Among 9 crystals that contain sulfur, which one has a minimum direct gap of 2.231 eV, within 0.200 eV? To answer this, we calculate the minimum direct gap with evGW@r2SCAN in VASP, one candidate after another. The geometries were not relaxed with the same method. They had been relaxed with HSE06 in advance. The mean atomic mass requires no new calculation. The table shows it for every candidate.

\begin{tabular}{lrr}
\hline
candidate & structure & mean atomic mass (u) \\
\hline
ZnS & P6\_3mc & 48.72 \\
CaAg2S2 & P-3m1 & 63.99 \\
MgS & zinc blende & 28.18 \\
MgS & rock salt & 28.18 \\
MgS & NiAs type & 28.18 \\
ZnS & zinc blende & 48.72 \\
GeS2 & P4\_12\_12 & 45.58 \\
ZnS & wurtzite & 48.72 \\
GaAuS2 & I-42d & 82.70 \\
\hline
\end{tabular}

We draw on earlier results for crystals that contain sulfur. In these, a higher mean atomic mass usually comes with a smaller minimum direct gap. The search is guided accordingly. The starting candidate is MgS (NiAs type). The value obtained is 5.880 eV. This is too high. The next candidate should have a higher mean atomic mass. We take CaAg2S2, with a mean atomic mass of 63.99 u. It gives 2.139 eV. The calculation for CaAg2S2 gives 2.139 eV, which meets the target of 2.231 eV. This required two runs.